**Finding the strain along the line at right angles to a shortest lattice vector under uniaxial stress that gives GaTe (single layer) a chosen mean nearest-neighbour distance**

For GaTe (single layer), we look for the strain along the line at right angles to a shortest lattice vector under uniaxial stress that gives a mean nearest-neighbour distance of 2.5617 Å within 0.0006 Å. The mean nearest-neighbour distance is calculated with MACE-MPA-0+D3(BJ), using MACE. Runs can be done at 0, +1, +2 and +4 %, and at no other setting.

The first setting tried is 0 %, which gives 2.5594 Å. At this point the result is too low. It is known that stretching a crystal usually moves its atoms apart. Applying this, the next setting is +2 %, and the run gives 2.5648 Å. A straight line through the last two runs reaches the target at about +0.9 %. The nearest available setting is +1 %, and it gives 2.5619 Å. The value is close enough to the target of 2.5617 Å, so no further run is needed.